Worked exercise: from a list of 11 crystals that contain manganese, identify one with a density of 4.0 g/cm³, give or take 0.2 g/cm³. The calculations use PBE in Quantum ESPRESSO and are done one by one. Each candidate's mean atomic mass is available in advance, and the values are set out below.

```
candidate,mean atomic mass (u)
MnFeP2O6 (Cm),27
MnCuTe2 (R-3m),93
MnAlPt2 (Heusler),118
Mn2FeSiC (P4/mmm),41
MnNi2Sb (Heusler),74
MnCdS2 (Pmn2_1),58
MnPtTe2 (P-3m1),126
LiMnAsO4 (Pnma),29
MnZn3 (P-6m2),63
MnAlGa2 (Heusler),55
Mn2CdTe3 (P-6m2),101
```

Previous results for crystals that contain manganese suggest that a higher mean atomic mass generally accompanies a higher density. The choice of candidate is guided by this. Take MnFeP2O6 first. Its calculated density is 2.9 g/cm³. Too low, so a higher mean atomic mass is wanted. We take Mn2FeSiC (41 u), which yields 6.6 g/cm³. Drawing a straight line through the two most recent results, we expect the target near a mean atomic mass of 31 u. The closest remaining candidate is LiMnAsO4, at 29 u, which yields 3.9 g/cm³. So this is the crystal we were seeking, and no further candidates need be examined.